**Protocol: the biaxial strain in the (110) plane needed for a target volume per atom of MgC2 (rutile)**

Using the unnamed code with r2SCAN, I determine at which biaxial strain in the (110) plane the volume per atom of MgC2 (rutile) is 13.091 Å³, to within 0.030 Å³. The set of settings I can compute is fixed to -0.8, 0, +0.8 and +1.6 %, and no other setting can be checked.

Run 1 is at 0 %. It gives 12.742 Å³. The last run left the value too low. Given that stretching a crystal usually gives it more volume, the next setting should be +1.6 %. With it I get 13.095 Å³. This is close enough to 13.091 Å³, so no further run is needed.